At what pressure does the lattice parameter c of Al2Ru (Fddd) reach 8.7548 Å, within 0.0050 Å? Calculations with revTPSS in VASP 6.6.1 answer this. For this search, the available settings are 0, 2, 4 and 8 GPa. Values in between cannot be calculated.

At 8 GPa, the first run gives 8.6800 Å. Our value is too low. Because pressure usually shortens the lattice parameters, the search moves toward 4 GPa. That run gives 8.7289 Å. A straight line through the last two runs reaches the target near 1.9 GPa. The closest available setting is 2 GPa. It gives 8.7548 Å. This is within the tolerance. The search ends.